Calculations with PBEsol+SOC (VASP) were run on one candidate after the other to find which of 14 crystals of space group P3m1 has a band gap of 0.45 eV, with a tolerance of 0.07 eV. All crystal structures were relaxed beforehand with PBEsol.

The table that follows gives the mean atomic mass of each candidate, known in advance.

```
candidate  mean atomic mass (u)
GdInO3                     64.0
HgPbSeS                   129.7
MnHgSeS                    91.6
Si2Ge3Sn3                  78.8
TaGeSnC                    96.1
Si2Sn3C3                   56.0
GaBSbP                     58.3
YAlN2                      36.0
TiGeSnC                    62.8
Cd3HgSeS3                  89.1
GeSnPbC                   102.6
Si3PbC4                    42.4
Si3GeC4                    25.6
Si3SnC4                    31.4
```

In earlier results for crystals of space group P3m1, a higher mean atomic mass usually came with a smaller band gap. Candidates were selected with this in mind. The first candidate is TaGeSnC, with a calculated band gap of 0.00 eV. Below target. Next is Si2Ge3Sn3, chosen for its lower mean atomic mass (78.8 u), with the result 0.00 eV. Since the value is below the target, the next choice is GaBSbP, whose mean atomic mass is lower at 58.3 u. The result is 0.46 eV. This crystal is therefore the one sought, and the search ends here.